Problem: find the biaxial strain in the (0001) plane at which the volume per atom of Cr2N (P-31m) reaches 9.24 Å³ within 0.01 Å³. The volume per atom is calculated with PET-OMAD-S in UPET 0.3.1. Calculations are available only at the following settings: -0.75, 0, +0.75 and +1.5 %.

At +0.75 % the calculation yields 9.35 Å³.
Present result: too high. Relevant relation: stretching a crystal usually gives it more volume. Next setting: 0 %. Result at 0 %: 9.29 Å³.
Assuming a straight line through the last two results, the target lies near −0.62 %. The run is made at the closest available setting, −0.75 %, and gives 9.24 Å³.
The tolerance is met, and no further runs are needed. The search took three runs.